# Band gap of Ta3VO10 (Pm) as a function of biaxial strain in the (100) plane

The aim here is to find the biaxial strain in the (100) plane at which Ta3VO10 (Pm) has a band gap of 1.35 eV, give or take 0.01 eV. Each run uses PBEsol in VASP. The available settings are limited to -1.5, -0.75, 0, +0.75 and +1.5 %.

We start at 0 %, which gives 1.42 eV.

The value is too high so far. One run is not enough to tell which direction helps, so we try +1.5 % next, which gives 1.35 eV. That falls within tolerance, which finishes the search in two runs.